Using PBE in VASP, we looked for the strain along [010] under uniaxial stress at which the mean nearest-neighbour distance of HfTa2NbO8 (Imm2) equals 2.0155 Å to within 0.0010 Å. Runs are only possible at the following settings: -3, -2, -1 and 0 %.

Starting from 0 %, the result is 2.0280 Å.

Our current value is too high. Physics points the way here: stretching a crystal usually moves its atoms apart. Following that, we moved to -1 % and obtained 2.0213 Å.

Drawing a straight line through the last two results puts the target near -1.9 %, so we run at -2 %, the closest setting available, and get 2.0149 Å.

This meets the tolerance, and the search is finished.